At which biaxial strain in the (100) plane does the strain normal to the plane of Zr3HfO8 (Pmm2) reach 1.1 %, within 0.1 %? We answer this with PET-MAD-S 1.6+D3(BJ) calculations in UPET. We can only run the calculations at -1.6, -0.8, +0.8 and +1.6 %.

First run: +1.6 %, giving -1.1 %. Because a crystal that is stretched in a plane usually gets thinner across it, a result that is too low calls for a move toward +0.8 %. That run gives -0.6 %. A straight line through the last two points gives about -1.92 %. The nearest available setting is -1.6 %. It yields 1.1 %. The value is close enough. The search ends after three runs.